We look for a crystal among 13 crystals that contain hafnium whose density is 16.4 g/cm³, to within 0.3 g/cm³. Candidates are calculated one by one with PBE in Quantum ESPRESSO 7.5. For all candidates the mean atomic mass is already known. It is listed here.

```
candidate   structure  mean atomic mass (u)
Hf6AgBi2        P-62m                   177
Hf3VB4             Pm                    79
HfCrWC3          P3m1                    75
SrHfO3         I4/mcm                    63
HfSi2SnO8        Pmmm                    40
HfTiCu2Si4       P4mm                    58
Hf2CN            C2/m                    96
Mg2HfGeO6          R3                    40
HfO2         P4_2/mnm                    70
HfTiSi2        Pmc2_1                    71
Sr2HfRuO6        I4/m                    55
ZrHf3           P-6m2                   157
HfPt             Cmcm                   187
```

Among crystals that contain hafnium, a higher mean atomic mass has mostly gone with a higher density in earlier results. We use this to pick the next candidate.

1. First we calculate HfSi2SnO8, which gives 6.3 g/cm³.
2. Too low. Moving to a higher mean atomic mass, the search takes HfPt, at 187 u, which returns 16.4 g/cm³.

This is the crystal we were looking for, and the search ends here.